Calculations with PBEsol in VASP are made one candidate at a time, to find which of 9 crystals of space group Fm-3m has a maximum zone-centre phonon frequency without LO shift of 376.6 cm⁻¹, within 20.0 cm⁻¹. Earlier calculations already give the volume per atom of each candidate, as the table shows.

| candidate | volume per atom (Å³) |
|---|---|
| Mg2ZrHfO6 | 13.33 |
| TiTaSn2O6 | 12.51 |
| BaNb2PbO6 | 13.33 |
| Cs2SnI6 | 42.87 |
| Li3Ga | 15.50 |
| K2NbSbO6 | 12.60 |
| Ba2MnWO6 | 13.65 |
| Rb2InAgCl6 | 27.35 |
| Ca6TiO8 | 13.75 |

Earlier results for crystals of space group Fm-3m show that those with a larger volume per atom mostly have a lower maximum zone-centre phonon frequency without LO shift, which helps guide the choice. First up is Ba2MnWO6, with a result of 755.2 cm⁻¹. Since the value is above the target, Rb2InAgCl6 follows, its volume per atom of 27.35 Å³ being larger. It returns 287.4 cm⁻¹. Since the value is below the target, Li3Ga follows, its volume per atom of 15.50 Å³ being smaller. It returns 388.4 cm⁻¹. That matches the target of 376.6 cm⁻¹, so this crystal is the one sought.